## Control of the density of AlInAsP (P3m1) by way of the biaxial strain in the (0001) plane

The task is to determine the biaxial strain in the (0001) plane that brings the density of AlInAsP (P3m1) to 4.45 g/cm³ ± 0.01 g/cm³, by calculations with GFN1-xTB in tblite. Calculations are available only at -2.4, -1.6, -0.8 and 0 %.

A first calculation at 0 % yields 4.36 g/cm³. It is established that stretching a crystal usually lowers its density. With the value so far too low, the search continues at -0.8 %. The result is 4.41 g/cm³. By a linear estimate from the two most recent runs, the target lies at about -1.44 %. At -1.6 %, the nearest available setting, the result is 4.45 g/cm³. This meets the tolerance. The search is complete.

The runs described above are listed below in the order in which they were made.

| strain (%) | density (g/cm³) |
|---|---|
| 0 | 4.36 |
| -0.8 | 4.41 |
| -1.6 | 4.45 |